**Search over share of P replaced by As for a chosen bulk modulus in Al2In2SbP3 (Amm2)**

At which share of P replaced by As does the bulk modulus of Al2In2SbP3 (Amm2) come to 59 GPa, within 1 GPa? Calculations with PET-OMAD-S in UPET are used to answer this. Calculations are available only at the following settings: 0, 33.3, 66.7 and 100 %.

The search begins at 0 %, which gives 64 GPa. The first run was made at a setting at one end of the range, and its value was too high, so only settings on one side remain. The next run therefore uses 66.7 %, which gives 58 GPa. That is close enough to 59 GPa, and no further runs are made. In total two runs were needed. Between the runs, interpolation puts exactly 59 GPa at about 55.6 %.